## The band gap of crystals of space group I-4 and the search for a wanted value

The question here is which of 10 crystals of space group I-4 has a band gap of 0.6 eV, within 0.1 eV. The band gap is calculated with PBEsol in Quantum ESPRESSO, for one candidate at a time. The table below lists the mean atomic mass, already known, for each of the candidates.

```json
[
  {"candidate": "Ga4SbAsP2", "mean atomic mass (u)": 67},
  {"candidate": "Al2CdSe4", "mean atomic mass (u)": 69},
  {"candidate": "LaYScAlO6", "mean atomic mass (u)": 40},
  {"candidate": "MgZnPb2Sb4", "mean atomic mass (u)": 124},
  {"candidate": "TiSnS4", "mean atomic mass (u)": 49},
  {"candidate": "HfMo2SiO8", "mean atomic mass (u)": 44},
  {"candidate": "InTlCu2Se4", "mean atomic mass (u)": 95},
  {"candidate": "ZrTi2SnO8", "mean atomic mass (u)": 36},
  {"candidate": "NaLaAu4O8", "mean atomic mass (u)": 77},
  {"candidate": "CdCuAgSiTe4", "mean atomic mass (u)": 103}
]
```

Earlier results for crystals of space group I-4 show that those with a higher mean atomic mass mostly have a smaller band gap. This guides the choice among the candidates.

Taking TiSnS4 as the first candidate, we obtain a band gap of 0.9 eV. Since the result exceeds the target, we turn to a higher mean atomic mass and take Ga4SbAsP2, with 67 u, which gives 0.7 eV. The value lies within the tolerance, so this is the crystal the search was meant to find.